The aim is to find, among 11 crystals of space group P-43m, a crystal whose volume per atom equals 24.34 Å³ to within 0.80 Å³. Candidates are evaluated successively by PBE calculations with VASP. The following table gives the known mean atomic mass for all candidates.

| candidate | mean atomic mass (u) |
|---|---|
| MoB3P4 | 31.5 |
| IrB3P4 | 43.6 |
| CdTe4 | 124.6 |
| Zr4HfC3 | 72.4 |
| In4SbAs3 | 100.7 |
| La3Be4 | 64.7 |
| GaSe4 | 77.1 |
| TiB4 | 18.2 |
| ZnBe3Se4 | 51.0 |
| WC4 | 46.4 |
| Zn4SeS3 | 54.6 |

Earlier results for crystals of space group P-43m show that those with a higher mean atomic mass mostly also have a larger volume per atom. This tendency guides the choice of candidates.

For the first candidate, IrB3P4, the calculation yields 13.46 Å³. With the result too low, GaSe4 is selected for its higher mean atomic mass (77.1 u). Its calculated value is 23.89 Å³. This crystal is therefore the one sought, and the search ends after two runs.